Screening sheets that contain gallium for a target minimum direct gap

We search 10 sheets that contain gallium for one with a minimum direct gap of 1.5 eV. A deviation of up to 0.1 eV is accepted. Each candidate is calculated in turn with PBE+D3(BJ) in the unnamed code.

The mean nearest-neighbour distance of every candidate is known from earlier calculations. It is shown below.

| candidate | form | mean nearest-neighbour distance (Å) |
|---|---|---|
| GaSe | turned 180°, Se over a hollow | 2.461 |
| GaTeCl | 3 layers | 2.353 |
| GaIn3Se4 | single layer | 2.588 |
| GaInTeSe | 3 layers | 2.638 |
| Ga3TlGe4Te4 | single layer | 2.547 |
| GaInSe2 | turned 180°, Se over In | 2.571 |
| Ga3InSe4 | single layer | 2.491 |
| Al2GaInTeSe3 | 2 layers | 2.498 |
| GaIn3Se3S | 3 layers | 2.542 |
| Ga2SeS | single layer | 2.379 |

Earlier results for sheets that contain gallium show a pattern. Those with a larger mean nearest-neighbour distance mostly have a smaller minimum direct gap. This guides our choice among them. The first crystal tried is Ga3InSe4. The result is 1.9 eV. The value lies above the target. So the next candidate should have a larger mean nearest-neighbour distance. We take GaIn3Se3S, whose mean nearest-neighbour distance is 2.542 Å. The result is 0.9 eV. A linear estimate suggests a mean nearest-neighbour distance of about 2.511 Å. No remaining candidate is closer to this than Al2GaInTeSe3, at 2.498 Å. The calculation gives 1.6 eV. The value meets the target of 1.5 eV. The search ends with this crystal.